Targeting a specified density in NbN (NiAs type) through control of biaxial strain in the (0001) plane

The aim is to find the biaxial strain in the (0001) plane at which the density of NbN (NiAs type) reaches 8.154 g/cm³, within 0.010 g/cm³. This is determined by a series of PET-OMat-S calculations in UPET. Within this study, a crystal can be evaluated at -1, -0.5, 0, +0.5 and +1 % only.

At +1 %, the initial calculation yields 8.008 g/cm³. So far the value is too low. It is known that stretching a crystal usually lowers its density. The search therefore moves to +0.5 %, and the result is 8.064 g/cm³. A linear estimate from the last two runs places the target near -0.30 %. The closest setting available is -0.5 %, which yields 8.178 g/cm³. The target is bracketed by the runs at -0.5 % and +0.5 %. A run at 0 %, between these settings, returns 8.120 g/cm³. Although 8.154 g/cm³ lies between the results for -0.5 % and 0 %, which are adjacent among the available settings, neither result falls within the tolerance. Of the two, -0.5 % comes closest, with 8.178 g/cm³. Interpolating linearly gives an estimate of about -0.29 %.